Goal of this search: a strain normal to the plane of 3.0 % for NbCoRuMo (Pmmm), with a tolerance of 0.3 %. The setting varied is biaxial strain in the (001) plane. Calculations use MACE-MPA-0 in MACE 0.3.16. The choice of settings is fixed. Calculations can be done at -2.4, -1.2, +1.2 and +2.4 %, and at no other values.

The search begins at +1.2 %, with a result of -1.5 %. Here the result is too low. It is known that a crystal that is stretched in a plane usually gets thinner across it. Following this, we try -2.4 %. It yields 2.9 %. The result matches 3.0 % within the tolerance. We stop here.